Finding the shear strain between [100] and [010] that gives Ga6SbAs3P2 (Cm) a chosen minimum direct gap

For Ga6SbAs3P2 (Cm), which shear strain between [100] and [010] gives a minimum direct gap of 0.45 eV? Within 0.01 eV is close enough. Calculations with r2SCAN in VASP will tell. Only a fixed set of settings is allowed: 0, +2.25, +4.5 and +6.75 %.

We start at 0 %. The result is 0.56 eV.

Starting at an extreme setting gave a value that was too high. Only one direction is now open. The next run uses +4.5 % and returns 0.50 eV.

Fit a straight line to the last two points. It meets the target at about +8.2 %. So the next run is at +6.75 %, the nearest setting, and gives 0.45 eV.

The result falls within the tolerance. No further runs are needed.